The in-plane stress of Li2TaNbS6 (R3) as a function of biaxial strain in the (0001) plane

The aim is to find, by calculation with PET-MAD-S 1.6 in UPET 0.3.1, the biaxial strain in the (0001) plane for which the in-plane stress of Li2TaNbS6 (R3) equals -2.10 GPa within 0.20 GPa. Calculations are available at -2, -1, +1 and +2 % and at no other settings.

Starting at +1 % gives a value of 1.00 GPa. With the current result too high, the next step follows from the fact that more stretching needs more tensile stress. That step is -1 %, and its value is -0.91 GPa. The linear estimate from the last two runs is about -2.2 %, and the nearest available setting, -2 %, yields -2.00 GPa. Since this falls within the tolerance, the search is complete.